From a set of 10 crystals of space group Immm, a crystal with a Young's modulus of 357.32 GPa, within 4.00 GPa, is to be found. For this, rigid-ion Morse calculations in LAMMPS 22 Jul 2025 are carried out on one candidate after another.

The mean nearest-neighbour distance of each candidate is known from earlier calculations and is listed below.

```
candidate	mean nearest-neighbour distance (Å)
Mg4CoO5	2.120
SiSn3O8	1.925
BaSr4O5	2.571
Mg4ZnO5	2.106
ZrTiGe2O8	1.913
Ti2SiGeO8	1.868
SiGe2SnO8	1.870
Si3GeO8	1.824
TiSi2GeO8	1.838
TiSiSn2O8	1.892
```

Earlier results show a trend for crystals of space group Immm: those with a larger mean nearest-neighbour distance mostly have a lower Young's modulus. Candidates are chosen with this in mind. The first candidate is ZrTiGe2O8, with a calculated Young's modulus of 345.79 GPa. The result lies below the target. Moving to a smaller mean nearest-neighbour distance, the next candidate is SiGe2SnO8 (1.870 Å), which gives 355.89 GPa. The crystal thus meets the target of 357.32 GPa, and the search concludes.